# Adjustment of strain along [001] under uniaxial stress to reach a set volume per atom for Th3B2C3 (P2/m)

For Th3B2C3 (P2/m), the strain along [001] under uniaxial stress giving a volume per atom of 15.53 Å³, to within 0.02 Å³, was sought through a series of calculations with PET-MAD-S 1.6 in UPET. The runs were restricted to the following settings: -2, -1, 0, +1 and +2 %.

A first calculation at 0 % yielded 15.63 Å³. −1 % was tried next and gave 15.54 Å³. It had been chosen because the value was too high and because stretching a crystal usually gives it more volume. The target of 15.53 Å³ was thereby met within the tolerance, and the search ended after two runs.